### Finding the strain along [0001] under uniaxial stress that gives GaInCu2O4 (P-3m1) a chosen band gap

Here the task is to find the strain along [0001] under uniaxial stress that brings the band gap of GaInCu2O4 (P-3m1) to 0.452 eV, with a tolerance of 0.010 eV. The runs are done with PBEsol in Quantum ESPRESSO. I can only run the calculation at -2, -1, 0, +1 and +2 %, so I will restrict the search to these settings.

I begin at +2 %, which gives 0.336 eV.

Since the first run sat at the edge of the range and fell short, I can only move in one direction. I take +1 % and obtain 0.392 eV.

If the value changed linearly, the target would be reached at about -0.1 %. The closest available setting is 0 %. It gives 0.450 eV.

That meets the target 0.452 eV within the tolerance, and I stop.